This search looks for the share of Si replaced by Ga at which the density of states near the Fermi level of TiSi2 (Fddd) equals 0.356 states/eV per atom, to within 0.009 states/eV per atom. All runs are done with PBE in VASP 6.6.1. Only 0, 4.17, 6.25 and 25 % are possible as settings for the runs.

A first run at 6.25 % gives 0.404 states/eV per atom.

Too high so far. To learn the direction, a second run is made at 0 %, giving 0.359 states/eV per atom. This result is close enough to the target, so no further run is needed.